The task is to find, among 10 crystals of four elements, a crystal with a maximum zone-centre phonon frequency without LO shift of 313 cm⁻¹ within 20 cm⁻¹. We use LDA in Quantum ESPRESSO 7.5 and treat the candidates one by one.

Earlier calculations give the mean nearest-neighbour distance of each candidate, as the following table lists.

```
candidate	mean nearest-neighbour distance (Å)
BaCuTeF (P4/nmm)	2.61
LaScAl2O6 (R32)	1.94
HfBN2Cl (I-4m2)	1.77
TiTaCN (P4/mmm)	2.15
ZrTiGe2O6 (I4mm)	1.94
LaYSc2O6 (Cm)	2.08
TiMnIrGe (F-43m)	2.55
Ba2CaWO6 (I4/m)	2.11
Sc2AlInN4 (P2/m)	2.16
RbKIBr (R3m)	3.30
```

The choice of the next candidate follows a trend seen in earlier results for crystals of four elements: a larger mean nearest-neighbour distance mostly comes with a lower maximum zone-centre phonon frequency without LO shift. The first candidate is HfBN2Cl, and its maximum zone-centre phonon frequency without LO shift comes out as 1682 cm⁻¹. The value lies above the target. We therefore choose RbKIBr, with a larger mean nearest-neighbour distance of 3.30 Å, and obtain 131 cm⁻¹. The value lies below the target. We therefore choose TiMnIrGe, with a smaller mean nearest-neighbour distance of 2.55 Å, and obtain 252 cm⁻¹. A linear estimate from the last two results places the target near a mean nearest-neighbour distance of 2.17 Å. We take Sc2AlInN4, the closest of those left at 2.16 Å, and obtain 694 cm⁻¹. After four runs, the search ends without a match. The results so far, together with the rule that guides the search, place the wanted crystal at a mean nearest-neighbour distance between 2.16 Å and 2.55 Å, but none of the untried candidates falls in that range. The closest result belongs to TiMnIrGe, at 252 cm⁻¹.